A search among crystals of three elements for a wanted value of longitudinal speed of sound

The question is which of 13 crystals of three elements has a longitudinal speed of sound of 4.474 km/s, within 0.100 km/s. The longitudinal speed of sound was calculated for one candidate at a time, with SevenNet-l3i5 in SevenNet.

The candidates and their known mean atomic masses are as follows.

```
candidate         mean atomic mass (u)
InFe6Si (R-3m)                   59.75
NbBiO4 (Cmmm)                    60.98
Zn3Cu2O5 (Imm2)                  40.32
ZnSnO3 (C2/m)                    46.42
NbAsO5 (Cc)                      35.40
La3GaO (Pm-3m)                  100.49
VW4N5 (I4/m)                     85.63
NiIrSi4 (R-3m)                   60.54
VMnO4 (Cmmm)                     28.31
HfNbNi2 (P4/mmm)                 97.20
Zr2HfN3 (Immm)                   67.16
Si3Ge3N8 (C2)                    29.59
CdAl2O4 (Imma)                   32.91
```

For crystals of three elements, previous results indicate that the mean atomic mass and the longitudinal speed of sound tend to move in opposite directions: where the mean atomic mass is higher, the longitudinal speed of sound is mostly lower. This informs the order of candidates.

1. Starting with NbBiO4, the result is 5.532 km/s.
2. The value is too high. Moving to a higher mean atomic mass, the next candidate was VW4N5, with 85.63 u, and it gave 5.036 km/s.
3. Since the result is above the target, I chose a crystal with a higher mean atomic mass, namely HfNbNi2 (97.20 u), which gave 4.480 km/s.

This crystal is accordingly the one that was being looked for, and no further candidates need to be examined.